Using PBE in GPAW 26.7.0, we look for the biaxial strain in the (001) plane at which the mean nearest-neighbour distance of SnPb3Se4 (Cmmm) equals 3.0739 Å to within 0.0030 Å. Keep in mind that calculations are available only at -1.5, -0.75, 0, +0.75 and +1.5 %, so the answer has to be one of these settings.

The calculation at 0 % comes out at 3.0672 Å.

So far the result is too low. Recall that stretching a crystal usually moves its atoms apart. Following that, we try +0.75 % next and obtain 3.0757 Å. That is close enough to the target of 3.0739 Å, and the search ends after two runs.